Which of 12 films that contain nickel has a maximum atomic spin moment of 0.85 μB, within 0.09 μB? We calculate the maximum atomic spin moment for one candidate at a time with vdW-DF-cx in SIESTA 5.4.2. We took the crystal structures as relaxed beforehand with PBEsol. For each candidate, the density of states near the Fermi level is available from previous calculations and is listed below.

| candidate | crystal structure | film | DOS within 0.2 eV of the Fermi level (states/eV per atom) |
|---|---|---|---|
| Fe3Ni5Cu2(110) | – | 9 Å, Cu at the surface | 0.8 |
| NiCu(001) | C2/m | 4.2 Å | 1.3 |
| Ni2Pt(001) | P2/m | 18.8 Å | 1.6 |
| Fe3Ni5Ru2(110) | – | 9 Å, Ru at the surface | 1.5 |
| Fe3Co2Ni5(110) | – | 9 Å, Co at the surface | 1.0 |
| Ni5Pd(001) | P2/m | 18.3 Å | 1.7 |
| Fe5CoNi2(010) | Cmm2 | 9.6 Å | 1.1 |
| FeNiB(010) | Ima2 | 7.5 Å | 0.8 |
| NiPt(11-20) | WC type | 5.4 Å | 1.9 |
| FeNi(100) | P4/nmm | 3.7 Å | 1.3 |
| NiPd3(001) | C2/c | 6.6 Å | 1.8 |
| CoNiRu(11-20) | P3m1 | 5.1 Å | 1.7 |

For films that contain nickel, earlier results suggest that the maximum atomic spin moment is mostly smaller where the density of states near the Fermi level is higher. We let this guide the search.

1. Our first choice is Fe3Ni5Ru2(110). Its maximum atomic spin moment is 2.55 μB.
2. The value is too high. NiPt(11-20) has a higher density of states near the Fermi level, namely 1.9 states/eV per atom, so it comes next, giving 0.84 μB.

So this is the crystal in question, and no further candidates need to be checked.